**Finding the biaxial strain in the (10-10) plane that sets the band gap of AlIn3O6 (R3)**

This search looks for the biaxial strain in the (10-10) plane at which the band gap of AlIn3O6 (R3) comes to 1.689 eV, within 0.005 eV. Each run uses PBE in GPAW. Only the values -3, -2, -1 and 0 % can be sampled in the calculations.

A first run at 0 % yields 1.583 eV. Run one used the outermost setting, and the value came out too low. The remaining settings are all on one side. The search moved to -2 %. This run gave 1.666 eV.

From a straight line through the last two points, the target lies at about -2.6 %. The run at -3 % gives 1.692 eV. This meets the target of 1.689 eV within the tolerance. The search ends.